### Finding the biaxial strain in the (110) plane at which La3In (Cu3Au type) reaches a chosen Fermi velocity

For La3In (Cu3Au type), we look for the biaxial strain in the (110) plane at which the Fermi velocity comes to 2.774 ×10⁵ m/s, allowing a deviation of 0.008 ×10⁵ m/s. Each run uses PBE in FLEUR. Calculations are available only at the following settings: -2, 0, +1 and +2 %.

To start, we try +2 %, which gives 2.729 ×10⁵ m/s.

Our first choice was an extreme setting, and it produced a value that is too low. Only one side of the range is left to search. Running +1 % gives 2.769 ×10⁵ m/s.

Since this result is within the tolerance of the target, no further run is needed.